To find which of 12 crystals that contain tantalum reaches a maximum zone-centre phonon frequency without LO shift of 688.23 cm⁻¹ within 20.00 cm⁻¹, candidates are calculated in turn with PET-OMAD-S in UPET 0.3.1.

Previous calculations supply the volume per atom of all candidates, as shown in the table below.

| candidate | volume per atom (Å³) |
|---|---|
| Ta2ReMoP4 (Pmm2) | 14.63 |
| TaPt (Pmma) | 15.92 |
| Ta5Nb (Pmm2) | 17.95 |
| TaNi3 (I4/mmm) | 11.90 |
| TiTa5Si3C3 (Cm) | 13.60 |
| Ta2SiC (P4/mmm) | 13.80 |
| TaNbN2 (Imm2) | 10.65 |
| Li2TaVS6 (R3) | 17.62 |
| Ta2WMoN4 (P3m1) | 10.28 |
| SrTaO3 (cubic perovskite) | 12.97 |
| Ti3Ta2Al11 (P4mm) | 15.60 |
| Ta2S5 (I4/mmm) | 33.26 |

Previous work on crystals that contain tantalum indicates that a larger volume per atom usually accompanies a lower maximum zone-centre phonon frequency without LO shift. This relation helps decide which candidate to try next.

The first calculation, for TiTa5Si3C3, yields a maximum zone-centre phonon frequency without LO shift of 748.36 cm⁻¹. The value is above the target. The next candidate therefore has a larger volume per atom: Ti3Ta2Al11, at 15.60 Å³, gives 346.87 cm⁻¹. A straight line through the last two results puts the target at a volume per atom of about 13.90 Å³. Of the candidates left, Ta2SiC (13.80 Å³) comes nearest, and it gave 504.22 cm⁻¹. The search for a crystal with a target of 688.23 cm⁻¹ stops here without a result. Judging from the computed values and the guiding rule, such a crystal would need a volume per atom between 13.60 Å³ and 13.80 Å³, and no candidate left to try lies in that interval. The nearest value came from TiTa5Si3C3, which reached 748.36 cm⁻¹.